**Selecting a crystal from crystals of space group Amm2 by its effective electron mass**

The aim is to find which of 11 crystals of space group Amm2 has an effective electron mass of 1.4 mₑ, within 0.1 mₑ. The effective electron mass is calculated for one candidate at a time, with PBEsol in VASP 6.6.1.

Earlier calculations provide the minimum direct gap of the candidates. The following table summarises them.

```
candidate   minimum direct gap (eV)
Y5GaN6                        0.751
K2TaVO6                       2.326
AlGa3As3P                     0.868
Li8SnPbO8                     1.864
Sr3MgHF7                      4.363
Sc2Al3GaN6                    1.648
Ti2SnPbO6                     1.486
Li4TaAlO6                     3.634
Ca8Bi3SbO2                    1.054
KYSn2O6                       2.192
ZrPN3                         0.571
```

The choice of candidates rests on earlier results for crystals of space group Amm2. In these, the effective electron mass is mostly larger where the minimum direct gap is larger. The first calculation is for ZrPN3. It yields an effective electron mass of 0.6 mₑ. Being below the target, this calls for a candidate with a larger minimum direct gap. K2TaVO6, at 2.326 eV, gives 0.8 mₑ. A result that is too low calls for a larger minimum direct gap. The candidate Li4TaAlO6 has 3.634 eV. It yields 1.4 mₑ. The target was 1.4 mₑ, and this result lies within the tolerance. This crystal is therefore the one that was sought.